Our task is to find the biaxial strain in the (0001) plane at which Be (hcp) has a strain normal to the plane of -0.096 %, within 0.008 %. We shall do this by running PBEsol calculations in the unnamed code. Only the following settings are available for the runs: -1.6, -0.8, +0.8 and +1.6 %.

At -1.6 %, the first run comes out at 0.079 %.

At the moment the value is too high. It helps to recall that a crystal that is stretched in a plane usually gets thinner across it. Following this, we choose -0.8 %, and the result is 0.032 %.

Fitting a straight line to the last two runs puts the target at about +1.38 %. Running at the nearest available setting, +1.6 %, we obtain -0.091 %.

This is near enough to -0.096 %, so we stop after three runs.